Question: at which share of Cd replaced by Zn does the density of Cd5Se2S3 (Cm) reach 4.80 g/cm³, within 0.02 g/cm³? Answered with PBE calculations in the unnamed plane-wave code. Runs are limited to 0, 40, 60, 80 and 100 %.

Starting at 100 %, the result is 4.50 g/cm³.

First run at an extreme setting: the value is too low. All remaining settings lie on one side of it. Next is 60 %, with a result of 4.73 g/cm³.

On a straight line through the last two runs, the target falls at about 48 %. The run at 40 %, closest to that, gives 4.81 g/cm³.

That lies close enough to the target of 4.80 g/cm³, and the search stops here after three runs.